Worked problem: a target density of states near the Fermi level among films that contain cobalt

Sought is a crystal among 11 films that contain cobalt whose density of states near the Fermi level lies within 0.030 states/eV per atom of 0.444 states/eV per atom. Calculations use PBEsol in the unnamed plane-wave code, one candidate after another. For each candidate, earlier calculations provide the mean nearest-neighbour distance:

```
candidate          crystal structure                     film  mean nearest-neighbour distance (Å)
Fe3Co4Ni6Pt2(100)                  –  11 Å, Pt at the surface                                2.430
ZrHfCo4Si4(010)                 C2/m                    7.4 Å                                2.315
CoNi2IrSi4(010)                    –  12 Å, Ir at the surface                                2.268
Al2Co3Si(001)                      –  12 Å, Si at the surface                                2.396
Al2CoRu(110)                  P4/mmm                   10.3 Å                                2.469
FeCoB2(100)                    I-4m2                    5.8 Å                                1.910
CoNiCu(100)                     I4mm                    6.2 Å                                2.379
CoRuSi2(100)                    P2_1                   13.7 Å                                2.306
CoCu3Ag(100)                       –   7 Å, Ag at the surface                                2.463
Co5Si3Ge2(100)                  C2/m                   12.0 Å                                2.288
Co2RhRu2(11-20)                  R3m                    5.2 Å                                2.433
```

Guide for the choice: in earlier results for films that contain cobalt, the density of states near the Fermi level is mostly higher where the mean nearest-neighbour distance is larger. Candidate one, ZrHfCo4Si4(010), has a density of states near the Fermi level of 1.022 states/eV per atom. Above the target: a smaller mean nearest-neighbour distance is needed, and CoNi2IrSi4(010), at 2.268 Å, gives 0.434 states/eV per atom. This is the crystal that was looked for, so the search ends here.